The aim was a maximum zone-centre phonon frequency without LO shift of 124.6 cm⁻¹ for KBiTe2 (R-3m), within 0.6 cm⁻¹, by varying the biaxial strain in the (0001) plane. Calculations used PBE in the unnamed plane-wave code. Only -0.8, 0, +0.8 and +1.6 % are available as settings for the runs.

Starting at 0 %, we obtain 123.4 cm⁻¹. The value falls short of the target. A second run at +1.6 % gives 118.0 cm⁻¹. The value moved away from the target. The next run, at -0.8 % on the other side, gives 126.2 cm⁻¹. No available setting reaches 124.6 cm⁻¹ within the tolerance. The two neighbouring settings -0.8 % and 0 % give results on either side of it. Of these, 0 % is closer, with 123.4 cm⁻¹. Linear interpolation places the target at about -0.34 %.

All runs described above are collected in the following table, in order.

```
strain (%)  max. phonon at Γ, no LO shift (cm⁻¹)
0                                          123.4
1.6                                        118.0
-0.8                                       126.2
```